## Search among crystals that contain germanium for a target longitudinal speed of sound

Calculations with PBEsol in VASP 6.6.1 are made for one candidate at a time, to find which of 12 crystals that contain germanium has a longitudinal speed of sound of 4.9 km/s within 0.1 km/s.

The mean atomic mass of each candidate is already known and is listed below.

| candidate | mean atomic mass (u) |
|---|---|
| ZrHfTiGeO8 (I-4) | 43.2 |
| Ge3PbSe4 (Pm-3m) | 92.6 |
| ZnGeP2 (I-42d) | 50.0 |
| Si2GeSn (Fmm2) | 61.9 |
| Si11Ge (Pmm2) | 31.8 |
| Si2GeSnO8 (P1) | 31.3 |
| TiTaGe2 (P4/mmm) | 93.5 |
| Be2Ge (antifluorite) | 30.2 |
| V4Co4SiGe3 (P-43m) | 57.1 |
| In4GeBi2Te (I-42m) | 134.7 |
| Ti4Ni4SiGe3 (P-43m) | 56.0 |
| Si3GeSn2 (Imm2) | 65.7 |

It is known from earlier results for crystals that contain germanium that the longitudinal speed of sound is mostly lower when the mean atomic mass is higher. The search is directed accordingly.

1. A longitudinal speed of sound of 6.8 km/s is obtained for the first candidate, V4Co4SiGe3.
2. The result exceeds the target, and a candidate with a higher mean atomic mass is therefore chosen, namely TiTaGe2 (93.5 u). It yields 4.9 km/s.

The target is met by this crystal, so no further candidates are examined.